Sought: the biaxial strain in the (0001) plane at which ZrTiPb2O6 (R3m) has a band gap of 2.57 eV, within 0.01 eV. Calculated with LDA in CP2K. The structures used here were relaxed with r2SCAN in advance. No settings other than -1, -0.5, 0, +0.5 and +1 % are available for runs.

At 0 % the result is 2.59 eV. The result lies above the target, and a single run gives no direction. The run at +1 % gives 2.63 eV.

A linear estimate through the last two results gives about −0.50 %. Nearest available is −0.5 %: 2.57 eV. Result at −0.5 %: 2.57 eV. This meets the target of 2.57 eV.

The runs, in the order in which they were carried out, are as follows.

```
strain (%)  band gap (eV)
0                    2.59
1                    2.63
−0.5                 2.57
```